**Search for the share of Si replaced by Sn that gives Si (P6_3/mmc) the wanted maximum zone-centre vibration frequency**

Using the unnamed code with PBEsol, a series of runs for Si (P6_3/mmc) was made to locate the share of Si replaced by Sn that gives a maximum zone-centre vibration frequency of 201.8 cm⁻¹ to within 20.0 cm⁻¹. Only the settings 0, 12.5, 50, 75 and 100 % were accessible in the calculations.

At 75 %, the initial value is 331.1 cm⁻¹. With the result too high and no direction yet known, a second calculation at 100 % gives 189.0 cm⁻¹. That is close enough to 201.8 cm⁻¹, and the search concludes after two runs. By interpolation, the setting that gives exactly 201.8 cm⁻¹ is close to 97.7 %.